At which strain along [010] under uniaxial stress does the volume per atom of Hf5N5O2 (C2/m) come to 11.25 Å³, within 0.01 Å³? Calculations with PBEsol, performed in VASP, are used to answer this. Only the following settings can be evaluated: -1.5, -1, -0.5 and 0 %.

The starting point is 0 %. The result there is 11.34 Å³. With the result too high, the next setting is chosen on the side indicated by physics: stretching a crystal usually gives it more volume. The run at −1 % returns 11.28 Å³. From a straight line through the previous two points, the target should be reached at roughly −1.50 %. The next run, at −1.5 %, gives 11.25 Å³. This satisfies the tolerance, and the search is concluded.

A summary of the runs, arranged in the order in which they were made, is given in the following table.

\begin{tabular}{lr}
\hline
strain (\%) & volume per atom (Å³) \\
\hline
0 & 11.34 \\
-1 & 11.28 \\
-1.5 & 11.25 \\
\hline
\end{tabular}